The question here is which biaxial strain in the (001) plane gives Ti3Ta4C7 (Cm) a volume per atom of 10.128 Å³, within 0.020 Å³. It is answered by a series of PBEsol calculations in GPAW. Calculations are available only at the settings -3, -2, -1 and 0 %.

Starting at 0 %, the calculation produces 10.561 Å³. At this stage the value was too high. It is known that stretching a crystal usually gives it more volume. The search therefore turned to -1 %, and the result was 10.413 Å³. A straight line through the last two runs reaches the target at about -2.9 %. The nearest available setting is -3 %, which gives 10.124 Å³. This is close enough to the target of 10.128 Å³, and the search stops.

For reference, the runs described above are given below in the order in which they were made.

\begin{tabular}{lr}
\hline
strain (\%) & volume per atom (Å³) \\
\hline
0 & 10.561 \\
-1 & 10.413 \\
-3 & 10.124 \\
\hline
\end{tabular}